The target is a formation energy of −1.610 eV/atom, with a tolerance of 0.080 eV/atom, among 11 crystals of space group Imma. Each candidate is calculated separately with r2SCAN in VASP.

For each candidate, the volume per atom from earlier calculations is as follows.

| candidate | volume per atom (Å³) |
|---|---|
| SrPdPt | 20.119 |
| InAg | 21.022 |
| SrRuO3 | 12.192 |
| Sn3PbSeS3 | 25.763 |
| In2PTe | 27.916 |
| CaAlIn | 23.877 |
| ZrSnSe4 | 27.170 |
| ZnCdSiO4 | 10.793 |
| CrWO6 | 14.232 |
| Hf2TiNbN4 | 10.863 |
| GeSnSe4 | 25.281 |

The choice follows a trend seen in earlier results for crystals of space group Imma: those with a larger volume per atom mostly have a higher formation energy as well.

The first candidate is Sn3PbSeS3, with a formation energy of −0.458 eV/atom. Too high. The next candidate is CrWO6, whose volume per atom is smaller at 14.232 Å³, and it gives −1.764 eV/atom. That is too low, so the next pick has a larger volume per atom: SrPdPt, with 20.119 Å³. It gives −0.817 eV/atom. No hit this time. The computed values point to a volume per atom between 14.232 Å³ and 20.119 Å³ for the crystal we are after, and no remaining candidate sits in that range. CrWO6 came closest with −1.764 eV/atom.